The density of InAs (zinc blende) as a function of share of As replaced by P

For InAs (zinc blende), we need the share of As replaced by P at which its density comes to 5.1 g/cm³ within 0.1 g/cm³. We find it with GFN1-xTB runs in tblite 0.8.0. Any run has to use one of 0, 25, 50 and 75 %.

Starting at 25 %, the calculation yields 5.4 g/cm³.

That is too high, and one run does not show which way to go, so a second run follows at 75 %. It gives 4.8 g/cm³.

Next, a linear estimate: about 50 %. The nearest available setting is 50 %, and it gives 5.1 g/cm³.

Since this falls within the tolerance, no further run is needed.